Task: find the pressure at which the mean nearest-neighbour distance of ScInSeO2 (P2/m) reaches 2.15 Å, within 0.01 Å. Calculations use PBEsol in VASP 6.6.1. No settings other than 0, 5, 10, 15 and 20 GPa can be run.

Starting at 15 GPa, the result is 2.11 Å. Status: the value is too low. It is known that pressure usually brings the atoms closer together. Setting 10 GPa lies on the side this indicates, and its result is 2.13 Å. A straight line through the two latest points meets the target near 5.0 GPa, so 5 GPa is chosen. Result: 2.15 Å. This agrees with the target within tolerance, which ends the search.

For reference, the following table gives every run made so far, in chronological order.

| pressure (GPa) | mean nearest-neighbour distance (Å) |
|---|---|
| 15 | 2.11 |
| 10 | 2.13 |
| 5 | 2.15 |